Goal: among 14 films with (11-20) faces, find one whose electron affinity is 4.12 eV within 0.06 eV. Calculations use PBEsol in GPAW 26.7.0, one crystal at a time. The relaxed structures come from PBE.

Here is the band gap of each candidate, taken from earlier calculations.

\begin{tabular}{lrrr}
\hline
candidate & crystal structure & film & band gap (eV) \\
\hline
GeSnTeSe(11-20) & R3m & 8.5 Å & 0.725 \\
AlGaAsN(11-20) & R3m & 7.2 Å & 0.390 \\
ScGaN2(11-20) & P3m1 & 6.8 Å & 1.956 \\
GaInN2(11-20) & – & 7 Å, Ga at the surface & 0.819 \\
SnPbTeSe(11-20) & R3m & 8.9 Å & 0.869 \\
TlBiSe2(11-20) & R-3m & 8.6 Å & 1.107 \\
Si2GeC(11-20) & R3m & 3.4 Å & 0.638 \\
Al2GaSb2As(11-20) & P3m1 & 4.3 Å & 1.551 \\
GaAlP2(11-20) & R3m & 7.8 Å & 1.290 \\
Cd2Hg2SeS3(11-20) & P3m1 & 8.5 Å & 1.231 \\
Si5Sn(11-20) & P3m1 & 4.0 Å, H-capped & 1.984 \\
GaAlSb2(11-20) & P3m1 & 8.8 Å & 0.948 \\
AlBPN(11-20) & P3m1 & 9.5 Å & 1.569 \\
GaInSbAs(11-20) & P3m1 & 4.4 Å & 1.599 \\
\hline
\end{tabular}

We use a trend from earlier results for films with (11-20) faces: where the band gap is larger, the electron affinity is mostly smaller.

First candidate: SnPbTeSe(11-20), with 3.72 eV. The value is below the target. We move to a smaller band gap and try Si2GeC(11-20) (0.638 eV), which gives 4.23 eV. A line through the last two points suggests a band gap of roughly 0.688 eV. Among those left, GeSnTeSe(11-20) is closest at 0.725 eV and gives 4.11 eV. This is the crystal we wanted. We stop here.